# Tuning the Fermi velocity of WMo (Cmmm) by biaxial strain in the (100) plane

At which biaxial strain in the (100) plane does the Fermi velocity of WMo (Cmmm) reach 7.516 ×10⁵ m/s, within 0.020 ×10⁵ m/s? We answer this with PBEsol calculations in GPAW 26.7.0. The settings available for the runs are 0, +0.8, +1.6 and +2.4 %, and no others.

The first run, at 0 %, gives 7.739 ×10⁵ m/s. The value from the first run, made at the extreme setting, is too high. With only one direction left, we take +0.8 % next. The result is 7.665 ×10⁵ m/s. A straight line through the last two runs reaches the target at about +2.41 %. The nearest available setting is +2.4 %, which gives 7.345 ×10⁵ m/s. Following a straight line through the two latest results, the target should lie near +1.54 %. The run at +1.6 %, the nearest setting, gives 7.521 ×10⁵ m/s. With 7.521 ×10⁵ m/s at +1.6 %, the target is met. In total we needed four runs.

All runs so far are collected in the following table, in chronological order.

```
strain (%)  mean Fermi velocity (×10⁵ m/s)
0                                    7.739
0.8                                  7.665
2.4                                  7.345
1.6                                  7.521
```